Search among crystals with the rock-salt structure for a target Fermi velocity

Among 12 crystals with the rock-salt structure, one with a Fermi velocity of 8.88 ×10⁵ m/s within 0.30 ×10⁵ m/s is sought. PBE calculations in CP2K 2026.2 treat one candidate at a time. All crystal structures are those relaxed with PBEsol before the present runs.

The mean atomic mass is already known for each candidate:

```
candidate  mean atomic mass (u)
LuS                      103.52
LaO                       77.45
TiN                       30.94
VN                        32.47
CrN                       33.00
YSe                       83.94
NiO                       37.35
MnN                       34.47
NaS                       27.52
SnSb                     120.23
FeO                       35.92
HgSe                     139.78
```

Earlier results for crystals with the rock-salt structure show that those with a higher mean atomic mass mostly have a higher Fermi velocity. This trend guides the choice of candidates, and it applies only to crystals with the rock-salt structure.

A first calculation for SnSb yields 13.59 ×10⁵ m/s.

This is too high, so a crystal with a lower mean atomic mass is next: LaO, with 77.45 u. It gives 8.62 ×10⁵ m/s.

This crystal is the one sought, and the search ends after two runs.